Here's a search for the share of Ge replaced by Hf at which SiGe2SnO8 (Imm2) has a band gap of 4.02 eV (tolerance 0.04 eV). All runs are HSE06@PBE, done in GPAW 26.7.0. The structures themselves come from an earlier relaxation with PBEsol, not with the method used here. We can only run at 0, 25, 50, 75 and 100 %, which means the closest match among those is the best we can report.

The first setting tried is 25 %, which gives 3.64 eV.
Too low. With only one point it isn't clear which way to move, so I tried 75 % next and got 4.03 eV.
This one is inside the tolerance, which ends the search.
For exactly 4.02 eV, interpolation between runs gives a setting of about 73.7 %.